Strain along [001] under uniaxial stress and the transverse strain of CaF2 (fluorite)

We seek the strain along [001] under uniaxial stress for which the calculated transverse strain of CaF2 (fluorite) equals −0.170 % within 0.020 %. All runs use PBE+D3(BJ) in GPAW 26.7.0. Runs can be carried out at -1, -0.5, +0.5 and +1 %, and at no other setting.

The first run, at +0.5 %, gives −0.106 %. Result so far: too high. Physical basis for the next step: a crystal that is stretched in one direction usually shrinks across it. Next setting: +1 %, giving −0.213 %. The target of −0.170 % falls between the results of two adjacent settings, +0.5 % and +1 %. Both miss the tolerance. The nearer result belongs to +1 % and is −0.213 %. On a straight line between the two results, the target is reached at about +0.80 %.